Using PBE+SOC in VASP, I look for the pressure at which LiICl2 (R-3m) reaches a band gap of 1.10 eV, within 0.03 eV. The crystal structures were relaxed beforehand with PBE+D3(BJ). I can run calculations only at the following settings: 0, 1.5, 3 and 4.5 GPa.

The first run, at 0 GPa, gives 1.35 eV. My first run used the setting at one end of the range, and its result came out too high. That leaves only settings on one side, so I ran 1.5 GPa next, which gives 1.09 eV. It matches the target of 1.10 eV within the tolerance. Search complete. Between the runs, an interpolation puts the exact value of 1.10 eV at about 1.44 GPa.